The aim was to find the share of Co replaced by Ni at which FeCoSn2 (P6/mmm) has a volume per atom of 17.497 Å³, to within 0.010 Å³, using MACE-MPA-0 calculations in MACE. Calculations are available only at 0, 33.3, 66.7 and 100 %, so the answer is limited to these settings.

We started at 66.7 %, which gives 17.593 Å³. The value is above the target, but a single run gives no direction, so we tried 33.3 % next and obtained 17.491 Å³. This lies within the tolerance around the target of 17.497 Å³, so the search ends after two runs. An interpolation between the runs puts the point of exactly 17.497 Å³ near 35.3 %.